# Target transverse speed of sound in crystals that contain tin

Which of 11 crystals that contain tin has a transverse speed of sound of 2.183 km/s, within 0.070 km/s? We calculate the transverse speed of sound for one candidate at a time with r2SCAN in the unnamed code.

Earlier calculations provide the mean nearest-neighbour distance for all candidates, as listed here.

| candidate | structure | mean nearest-neighbour distance (Å) |
|---|---|---|
| Mg2Sn | antifluorite | 2.93 |
| Si6Ge5Sn | P31m | 2.40 |
| Sn3PbSe3S | P4/mmm | 3.00 |
| SnPb3Se4 | Cmmm | 3.05 |
| Rb2SnCl6 | Fm-3m | 2.70 |
| Si9GeSn2 | P31m | 2.40 |
| CuPdSn2 | P-3m1 | 2.68 |
| SiSn5 | P-3m1 | 2.72 |
| Lu5Sn3 | P6_3/mcm | 3.03 |
| GeSn2C | P-4m2 | 2.36 |
| Si2Ge3Sn | Cmc2_1 | 2.44 |

For crystals that contain tin, earlier results link the two properties. Those with a larger mean nearest-neighbour distance mostly have a lower transverse speed of sound. The next candidate is chosen on this basis.

The first candidate is SnPb3Se4. Its transverse speed of sound comes out as 1.994 km/s. The result is below the target. Next is Sn3PbSe3S, whose mean nearest-neighbour distance is smaller, at 3.00 Å. It gives 2.194 km/s. With 2.194 km/s, Sn3PbSe3S meets the target of 2.183 km/s. The search used two runs.